Goal: which of 11 crystals of three elements has a band gap of 2.364 eV, within 0.100 eV? Band gap calculated one candidate at a time, with PBE+D3(BJ) in GPAW. Crystal structures: relaxed with PBEsol first. The values here were calculated on those. Candidates and their mean atomic mass, known in advance:

```
candidate     structure  mean atomic mass (u)
Ca3BiP            Pm-3m                  72.0
GaAlN2             R-3m                  31.2
Cs4Au7Sn2          R-3m                 165.2
AlInBi2            Amm2                 139.9
LiZnAs     half-Heusler                  49.1
LiCu3O2            R-3m                  38.3
Cd2SeS             P3m1                  84.0
ZnHgO2             P3m1                  74.5
LiAg2Bi         Heusler                 107.9
Hg2SeS               Cm                 128.1
LiAlH4           I4_1/a                   6.3
```

We pick using a trend seen before in crystals of three elements. Those with a higher mean atomic mass mostly have a smaller band gap. The trend is not assumed beyond crystals of three elements.

First calculation, ZnHgO2: 0.000 eV.

Under target, so lower mean atomic mass next. Candidate LiAlH4, mean atomic mass 6.3 u. Result: 3.834 eV.

Linear estimate: mean atomic mass near 32.4 u. Nearest remaining candidate is GaAlN2, at 31.2 u. Got 2.381 eV.

So this crystal meets the target of 2.364 eV. Search finished after three runs.